Calculations with vdW-DF3-opt2 in Quantum ESPRESSO 7.5, one candidate at a time, should find which of 14 crystals that contain tantalum has a volume per atom of 12.832 Å³ within 0.300 Å³.

Each candidate comes with a known mean atomic mass, as listed below:

| candidate | structure | mean atomic mass (u) |
|---|---|---|
| Ta3Mo2 | R-3m | 146.9 |
| TaV | P4/nmm | 115.9 |
| TiTaMoC3 | P3m1 | 60.1 |
| ZrHfTa2Si2 | Fmm2 | 114.6 |
| Ta3C2 | P-3m1 | 113.4 |
| Ti3TaCu2 | P4/mmm | 75.3 |
| Ta3MoSi2 | Fmm2 | 115.8 |
| TiTaNb2C4 | P3m1 | 57.8 |
| ZrTa2MoSi2 | Fmm2 | 100.9 |
| TaB2 | I4_1/amd | 67.5 |
| TaNi6Si4 | P-6m2 | 58.7 |
| Ti6TaCu4Mo | I4/mmm | 68.2 |
| TaV | P4/mmm | 115.9 |
| TaAl3 | I4/mmm | 65.5 |

Earlier results for crystals that contain tantalum show that those with a higher mean atomic mass mostly have a larger volume per atom, and this guides the choice of the next candidate.

The search starts with Ta3MoSi2, whose volume per atom comes out as 15.621 Å³. The result lies above the target. We therefore turn to Ti6TaCu4Mo, whose mean atomic mass of 68.2 u is lower, and obtain 14.874 Å³. This is too high, so the next candidate has a lower mean atomic mass: TiTaNb2C4, with 57.8 u. It gives 12.617 Å³. That matches the target of 12.832 Å³, and the search stops after three runs.